Identifying a crystal with a specified ionisation energy among films that contain gallium

This section searches 11 films that contain gallium for an ionisation energy of 5.24 eV, with a tolerance of 0.02 eV. The ionisation energy of each candidate is computed in turn with GPAW at the PBEsol level.

For each candidate, the band gap is already known from earlier calculations and is shown in the table.

| candidate | crystal structure | film | band gap (eV) |
|---|---|---|---|
| Ga5InAs6(010) | Cm | 18.2 Å | 0.697 |
| ZnGa2S4(101) | I-42m | 13.9 Å | 1.962 |
| NaGaTe2(101) | I4/mcm | 13.0 Å | 0.831 |
| GaIn3Sb2As2(010) | Cm | 11.0 Å | 0.494 |
| Ga5Sb3As2(11-20) | R3m | 4.2 Å | 1.132 |
| GaIn2SbAs2(100) | Imm2 | 4.3 Å | 1.362 |
| GaIn3As4(010) | Cm | 6.3 Å | 0.316 |
| GaB2As3(110) | Cmc2_1 | 5.4 Å | 0.674 |
| GaIn2Sb3(11-20) | P3m1 | 4.5 Å | 1.027 |
| Ga5SbAs4(100) | Imm2 | 8.2 Å | 0.887 |
| AlGa3SbAs3(010) | Cm | 4.1 Å | 1.494 |

For films that contain gallium, earlier results indicate that the ionisation energy is mostly higher when the band gap is larger. This rule guided the next choice.

The search begins with ZnGa2S4(101), which gives 6.29 eV.

The value exceeds the target. Next is NaGaTe2(101), whose band gap is smaller, at 0.831 eV. The result is 4.96 eV.

A straight line through the last two results puts the target at a band gap of about 1.069 eV. Of the candidates left, GaIn2Sb3(11-20) comes nearest, with 1.027 eV, and it gives 4.86 eV.

The result for GaIn2Sb3(11-20) moved away from the target, against the rule of thumb. The band gap therefore does not determine the result alone. Since the value is too low, the next candidate should have a larger band gap. GaIn2SbAs2(100) (1.362 eV) is chosen and gives 5.04 eV.

The value is below the target, and AlGa3SbAs3(010), with a larger band gap of 1.494 eV, is tried next. It gives 5.23 eV.

Since the result agrees with 5.24 eV, this crystal is the one that was looked for.